Among 11 crystals of space group R3m, which has a mean nearest-neighbour distance of 2.640 Å, within 0.030 Å? To find out, we calculated the mean nearest-neighbour distance of one candidate at a time with r2SCAN in VASP. We list below the mean atomic mass of all candidates, which is known beforehand.

```
candidate	mean atomic mass (u)
ZnPbTeS	108.1
B5SbP2N2	26.6
Be2Cd3Te5	99.3
La2CeIr9	179.0
Ti3Nb2V2N7	37.8
Mg3Cd2Se2S3	55.2
Zn2Cd3Te5	110.6
Ga5Sb3As2	86.4
Ti4Co7Si3Ge3	53.3
Al2B3Sb5	69.5
AlIn6Sb7	112.0
```

The choice is guided by earlier results for crystals of space group R3m: those with a higher mean atomic mass mostly also have a larger mean nearest-neighbour distance.

The search begins with Ti4Co7Si3Ge3. Its mean nearest-neighbour distance is 2.379 Å. Since the result is too low, we moved to a higher mean atomic mass and calculated Ga5Sb3As2 (86.4 u), obtaining 2.534 Å. From the last two results, a straight line suggests a mean atomic mass of about 109.0 u. The nearest candidate still available is ZnPbTeS, with 108.1 u, and its result is 2.649 Å. The search is complete: this is the crystal being looked for.